We look for the biaxial strain in the (001) plane at which ScAl2 (cubic Laves) has a density of 2.87 g/cm³, within 0.01 g/cm³, and run PET-OMat-S calculations in UPET to find it. For this question, the data set offers runs at 0, +1.5, +3 and +4.5 % and nowhere else.

The search begins at 0 %, which gives 3.01 g/cm³. The value so far is too high. Since stretching a crystal usually lowers its density, the search moves to +1.5 %, which gives 2.94 g/cm³. Drawing a straight line through the last two results, we expect the target at about +3.0 %. The run at +3 %, the nearest option, yields 2.87 g/cm³. With this result inside the tolerance, the search is complete.

All runs mentioned above appear in the table below, from first to last.

| strain (%) | density (g/cm³) |
|---|---|
| 0 | 3.01 |
| 1.5 | 2.94 |
| 3 | 2.87 |